Here we search for the biaxial strain in the (001) plane that gives Sr2HfRuO6 (I4/m) a volume per atom of 13.069 Å³, to within 0.030 Å³. The calculations are done with PBEsol, using VASP 6.6.1. Only the following settings are open to us for calculations: -1, 0, +1 and +2 %. Any answer must come from one of these.

As a starting point we choose 0 %, and the calculation gives 12.675 Å³.

Let us use what we know from physics. The current value is too low, and stretching a crystal usually gives it more volume. That points us toward +2 %, and the calculation gives 13.053 Å³. We have reached 13.069 Å³ within the tolerance, and the search ends here.